The question is which share of Sb replaced by As brings the volume per atom of AlGa5Sb6 (C222) to 25.89 Å³ within 0.30 Å³. It is answered by runs with PBE in VASP 6.6.1. Runs are possible only at 0, 33.3, 66.7, 83.3 and 100 %.

The search starts at 33.3 %. The result is 27.79 Å³.
The value is above the target. With one point the direction is unknown. A second run at 66.7 % gives 25.69 Å³.
This is within the tolerance. The search ends.
Interpolated between the runs, the setting for exactly 25.89 Å³ is about 63.5 %.